Calculations in VASP with PBE give the volume per atom of one candidate at a time. The search covers 15 crystals of space group R3. The target is 11.31 Å³, within 0.40 Å³. Each candidate comes with a known mean atomic mass:

\begin{tabular}{lr}
\hline
candidate & mean atomic mass (u) \\
\hline
ScAlGa2S6 & 40.4 \\
Na3TaH6O7 & 21.6 \\
Ni4Si3Ge & 49.0 \\
CsKSnH6O6 & 26.2 \\
Cr2BiSbO6 & 53.1 \\
LaGaB2O6 & 32.6 \\
YSc3O6 & 32.0 \\
Na2V3MnO8 & 27.3 \\
Ti4Si3Ge & 43.5 \\
LaGaIn2O6 & 53.4 \\
TiFe3O6 & 31.1 \\
Al3GaPd4 & 72.0 \\
GaIn3O6 & 51.0 \\
LiTaO3 & 47.2 \\
Li2HfWSe6 & 85.0 \\
\hline
\end{tabular}

We can use a trend here. Earlier results for crystals of space group R3 show that the volume per atom is mostly larger where the mean atomic mass is higher. This points to the next candidate.

The search begins with Al3GaPd4. It gives 14.86 Å³. That is too high. So a crystal with a lower mean atomic mass comes next: LaGaIn2O6, whose mean atomic mass is 53.4 u. It gives 13.15 Å³. Next comes a linear estimate: a mean atomic mass of about 33.4 u. That points to LaGaB2O6, whose mean atomic mass is 32.6 u. It gives 12.05 Å³. Too high. We move to a lower mean atomic mass and pick Na2V3MnO8 (27.3 u). The result is 11.49 Å³. With 11.49 Å³, Na2V3MnO8 meets the target. In total, four runs were made.